**Adjustment of the mean nearest-neighbour distance of BeSe (wurtzite) by thickness of a film with (11-20) faces**

At which thickness of a film with (11-20) faces does the mean nearest-neighbour distance of BeSe (wurtzite) come to 2.2074 Å, to within 0.0030 Å? Calculations with PBE in GPAW 26.7.0 are used to answer this. Calculations are available only at the following settings: 3.7, 7.3, 11 and 14.6 Å.

The first run, at 11 Å, gives 2.1980 Å. This is below the target. Since a single run does not show which direction to take, a second run is made at 3.7 Å. It gives 2.1466 Å. The direction of the last step was wrong. A run on the opposite side, at 14.6 Å, gives 2.2094 Å. At 14.6 Å the result, 2.2094 Å, lies within the tolerance of the target, and the search ends after three runs.

For reference, all runs are summarised below in chronological order.

```
thickness (Å)  mean nearest-neighbour distance (Å)
11                                          2.1980
3.7                                         2.1466
14.6                                        2.2094
```